## Finding the strain along [0001] under uniaxial stress that gives Cr3O (P-31c) a chosen volume per atom

We seek the strain along [0001] under uniaxial stress at which Cr3O (P-31c) has a volume per atom of 10.145 Å³, to within 0.010 Å³, and we use CHGNet 0.3.0 in the chgnet package to find it. Our calculations admit no settings other than -1.2, 0, +1.2 and +2.4 %.

The search opens with a run at 0 %. It yields 10.046 Å³.

So far the value is too low. Given that stretching a crystal usually gives it more volume, the search turns to +2.4 %, where the calculation yields 10.147 Å³.

The result is close enough to the target of 10.145 Å³, so no further run is needed.

The runs, interpolated, give 10.145 Å³ exactly at about +2.35 %.